We sought, among 11 crystals of three elements, a crystal with a minimum direct gap of 3.3 eV to within 0.1 eV. Candidates were calculated one after another with SCAN using VASP. All structures used here were relaxed beforehand with rev-vdW-DF2. The known values of the mean atomic mass for the candidates are given in the following table.

| candidate | structure | mean atomic mass (u) |
|---|---|---|
| SnPbBr4 | P2/m | 107.59 |
| GeSnS2 | Pmc2_1 | 63.86 |
| WMoTe4 | P-6m2 | 131.70 |
| Hf3Se2S4 | P3m1 | 91.29 |
| B6PN5 | P-62m | 13.82 |
| WO2F2 | Pmc2_1 | 50.77 |
| W2Se3S | P-6m2 | 106.11 |
| GeSnO2 | Pmc2_1 | 55.83 |
| Bi2Te2Se | R-3m | 150.43 |
| AlB2N3 | R-3c | 15.10 |
| SnPbO2 | Imma | 89.48 |

Earlier results establish a tendency within crystals of three elements: those with a higher mean atomic mass mostly have a smaller minimum direct gap. The candidates were chosen with this in mind. For WMoTe4, the first candidate, the calculation yields 1.0 eV. To raise the result, we selected a crystal with a lower mean atomic mass: AlB2N3, at 15.10 u. Its calculation yields 3.4 eV. This agrees with the target of 3.3 eV within the tolerance, so this crystal is the one sought, identified after two runs.